# Searching crystals with the rock-salt structure that contain tellurium for a chosen volume per atom

The task: find, among 13 crystals with the rock-salt structure that contain tellurium, a crystal whose volume per atom is 25.4 Å³, within 0.4 Å³. Each candidate gets its own MACE-MPA-0 calculation in MACE 0.3.16. The mean atomic mass is known for all candidates. The table collects it.

| candidate | mean atomic mass (u) |
|---|---|
| SnTe | 123.2 |
| ZnTe | 96.5 |
| AlTe | 77.3 |
| InTe | 121.2 |
| HgTe | 164.1 |
| YbTe | 150.3 |
| MgTe | 76.0 |
| ZrTe | 109.4 |
| MnTe | 91.3 |
| GeTe | 100.1 |
| SrTe | 107.6 |
| CdTe | 120.0 |
| PbTe | 167.4 |

Earlier results on crystals with the rock-salt structure that contain tellurium point to a trend: where the mean atomic mass is higher, the volume per atom is mostly larger. This trend guides the choice.

We start with InTe, whose volume per atom comes out at 31.2 Å³.

Too high. A lower mean atomic mass should help, so we try AlTe (77.3 u) and get 25.4 Å³.

AlTe gives 25.4 Å³, which meets the target of 25.4 Å³.